Dependence of the band gap of AlP (zinc blende) on strain along [001] under uniaxial stress

At what strain along [001] under uniaxial stress does AlP (zinc blende) have a band gap of 2.342 eV, within 0.006 eV? Calculations with G0W0@PBE in VASP answer this. The crystal structures had been relaxed with PBEsol before these calculations. Calculations are available only at the following settings: 0, +0.8, +1.6 and +2.4 %.

A first calculation at +1.6 % returns 2.293 eV. The result falls short of the target. To find the direction, a second run follows at +0.8 % and yields 2.325 eV. Drawing a straight line through the two latest results puts the target near +0.38 %. At 0 %, the nearest setting, the result is 2.357 eV. The search ends without a match. The target of 2.342 eV falls between the results for 0 % and +0.8 %, two neighbouring settings, and neither is within the tolerance. 0 % is closer, with 2.357 eV, and a straight line between the results meets the target at about +0.38 %.